Tuning the in-plane stress of HfTiO4 (C2/m) by biaxial strain in the (001) plane

At which biaxial strain in the (001) plane does the in-plane stress of HfTiO4 (C2/m) come to 5.03 GPa, within 0.70 GPa? Calculations with PBEsol, run in VASP, are used to settle this. Runs are possible only at the following settings: -2.4, -1.2, +1.2 and +2.4 %.

The first run, at +1.2 %, gives 3.48 GPa.

It is known that more stretching needs more tensile stress. With the value so far too low, the workflow continues on the side this indicates and calculates +2.4 %, which yields 6.79 GPa.

Between +1.2 % and +2.4 %, two neighbouring settings, the result crosses the target of 5.03 GPa, although neither run lands within the tolerance. The workflow reports +1.2 % as the closest, with 3.48 GPa, and notes that interpolating linearly between the two results gives about +1.8 %.